Target: a minimum direct gap of 2.0 eV, within 0.1 eV, among 13 crystals that contain sulfur. Calculations run one candidate at a time, with PBEsol in Quantum ESPRESSO 7.5. Formation energy of each candidate, from earlier calculations:

\begin{tabular}{lrr}
\hline
candidate & structure & formation energy (eV/atom) \\
\hline
Zn5Se4S & I-4m2 & -0.69 \\
CaZrHg2S4 & Pc & -1.05 \\
MgPb3Se2S2 & Cm & -0.72 \\
Sc2AlGaS5O & Cm & -1.58 \\
Mg5PbSe4S2 & Cm & -1.09 \\
Ge5Te2Se2S & R3m & -0.18 \\
GaInS2 & Pmn2\_1 & -0.57 \\
Mg5Zn3Se7S & R3m & -1.02 \\
LaSO & Cmce & -2.72 \\
RbNaS & P4/nmm & -1.09 \\
Zn2CdSe2S & Imm2 & -0.65 \\
Cd2Pb2TeSeS2 & Amm2 & -0.38 \\
NaS & P-62m & -0.85 \\
\hline
\end{tabular}

Among crystals that contain sulfur, a higher formation energy has mostly gone with a smaller minimum direct gap in earlier results, so that guides which candidate to try. A first calculation for Mg5Zn3Se7S gives 1.6 eV. To raise the result, the next crystal has a lower formation energy: Sc2AlGaS5O, at −1.58 eV/atom. Its calculation gives 0.6 eV. Contrary to the rule of thumb, Sc2AlGaS5O moved away from the target, so the formation energy is not all that matters. The search continues. Since the value is too low, LaSO is tried next for its lower formation energy of −2.72 eV/atom. It gives 1.9 eV. That matches the target of 2.0 eV within the tolerance. Search done after three runs.